Goal: among 13 crystals with the half-Heusler structure, find one with a density of 11.03 g/cm³, within 0.30 g/cm³. Density is calculated one candidate at a time with PET-MAD-S 1.6 in UPET. Mean atomic mass, already available, per candidate:

```
candidate  mean atomic mass (u)
LiMgN                      15.1
LiAlSn                     50.9
HfNiSn                    118.6
YPdBi                     134.8
TiRuTe                     92.2
LiZnP                      34.4
LiZnSb                     64.7
MgAuSb                    114.3
LiZnAs                     49.1
LiZnN                      28.8
LiMgBi                     80.1
InAuPd                    139.4
MgHgSb                    115.6
```

Guide for the selection: in earlier results for crystals with the half-Heusler structure, mean atomic masses and densities mostly rise together. Starting point LiMgBi, result 5.88 g/cm³. This lies below the target. A crystal with a higher mean atomic mass is tried next: YPdBi, at 134.8 u. The result is 8.99 g/cm³. Result too low. Next candidate InAuPd, mean atomic mass 139.4 u, higher than before. Result 11.15 g/cm³. Target met. This crystal ends the search after three runs.